Finding the strain along [010] under uniaxial stress that gives FeCo2Pt (Pmm2) the volume per atom we want

Our goal here is a volume per atom of 12.128 Å³ for FeCo2Pt (Pmm2), within 0.008 Å³. We vary the strain along [010] under uniaxial stress and calculate each setting with PBEsol in GPAW 26.7.0. The runs are limited to 0, +0.8, +1.6 and +2.4 %, and nothing in between.

At 0 %, our first calculation gives 12.032 Å³. Right now we are too low. Here the physics helps: stretching a crystal usually gives it more volume. That points us to +0.8 %, which gives 12.080 Å³. A straight line through the last two runs hits the target at about +1.60 %. The nearest setting we can use is +1.6 %, and it gives 12.131 Å³. That falls inside the tolerance around the target, and we are done after three runs.